# Biaxial strain in the (001) plane as a means of setting the density of TaNb2C3 (Immm)

At what biaxial strain in the (001) plane does the density of TaNb2C3 (Immm) reach 10.02 g/cm³, within 0.02 g/cm³? We answer this with PET-OMAD-S calculations in UPET. Runs are limited to -2, -1, 0, +1 and +2 %, and no intermediate settings are available.

The initial calculation at 0 % yields 10.13 g/cm³.

Physically, stretching a crystal usually lowers its density. As the value so far is too high, the next run was made with +2 %, which yields 9.90 g/cm³.

A straight line through the last two runs reaches the target at about +1.0 %. The nearest available setting is +1 %, which gives 10.01 g/cm³.

This agrees with the target of 10.02 g/cm³ within the tolerance, and the search ends after three runs.

The following table collects all of these runs in the sequence in which they were performed.

```
strain (%)  density (g/cm³)
0                     10.13
2                      9.90
1                     10.01
```